Which pressure gives CsLaTi2S6 (P-6m2) the volume per atom I wanted

I searched for the pressure at which the volume per atom of CsLaTi2S6 (P-6m2) comes to 20.8 Å³, with a tolerance of 0.1 Å³, running PET-OMat-S in UPET. Keep in mind that I can only compute at 0, 1.5, 3 and 4.5 GPa.

My first run was at 0 GPa, which gives 22.4 Å³.

At this point the value is too high. Since pressure lowers the volume per atom, I moved to 3 GPa, which gave 21.2 Å³.

From a linear estimate on the last two runs, the target should be at about 4.0 GPa. I went with 4.5 GPa, the nearest option, and it gives 20.7 Å³.

That is within the tolerance, so I stopped there.